## Which pressure brings Ca2CuSbO4 (P4/mmm) to the desired lattice parameter c

The question was at which pressure the lattice parameter c of Ca2CuSbO4 (P4/mmm) comes to 6.304 Å, within 0.040 Å. I answered it by calculations with MACE-MPA-0 in MACE. The calculations can only be carried out at 0, 5, 10, 15 and 20 GPa, so the answer is limited to these settings.

I began at 0 GPa, which gave 6.532 Å. It is known that pressure usually shortens the lattice parameters. As the value was too high, the next run used 10 GPa, and the result was 6.091 Å. On a straight line through the two latest runs, the target falls at about 5.2 GPa. The run at 5 GPa, the closest available, gave 6.302 Å. With this result the target is met within the tolerance, after three runs.

The following table summarises each run in turn, from first to last.

| pressure (GPa) | c (Å) |
|---|---|
| 0 | 6.532 |
| 10 | 6.091 |
| 5 | 6.302 |